**Screening crystals that contain silicon for a given Fermi velocity**

Target: a Fermi velocity of 3.7 ×10⁵ m/s, within 0.2 ×10⁵ m/s. Candidates: 10 crystals that contain silicon. Each is calculated in turn with PW91 in VASP 6.6.1. From earlier calculations, the candidates have the following values of volume per atom.

| candidate | volume per atom (Å³) |
|---|---|
| InNiSi (I4mm) | 16.6 |
| TaNbSi (P3m1) | 17.8 |
| TiSi2 (fluorite) | 17.6 |
| LaNi2Si (R-3m) | 17.6 |
| SiGe (NiAs type) | 18.6 |
| Ni3Si (Cu3Au type) | 10.8 |
| LaCo2Si (R-3m) | 17.4 |
| CrSi2 (fluorite) | 15.2 |
| NiSi2 (fluorite) | 13.5 |
| VFe2Si (Heusler) | 11.1 |

In earlier data on crystals that contain silicon, candidates whose volume per atom is larger mostly also have a Fermi velocity that is higher. The next pick relies on this.

The first candidate is LaCo2Si. Its Fermi velocity is 2.5 ×10⁵ m/s.

Below the target. A larger volume per atom is needed, so SiGe comes next, with 18.6 Å³. Its result is 11.1 ×10⁵ m/s.

This is too high. The next candidate is TiSi2, whose volume per atom is smaller, at 17.6 Å³. It gives 3.6 ×10⁵ m/s.

This crystal meets the target. Done.